It is asked at which biaxial strain in the (100) plane the density of NiB (Cmcm) reaches 7.42 g/cm³, within 0.01 g/cm³. The question is answered by calculations with PBEsol in GPAW 26.7.0. The settings open to calculation are restricted to -3.6, -2.4, -1.2 and 0 %.

The starting point is −3.6 %, for which 7.58 g/cm³ is found. Because the current result is too high and stretching a crystal usually lowers its density, the search proceeds to −1.2 %. The value found there is 7.41 g/cm³. This value lies within the tolerance of the target, so the search is concluded after two runs. Interpolated between the runs, the setting for exactly 7.42 g/cm³ is about −1.34 %.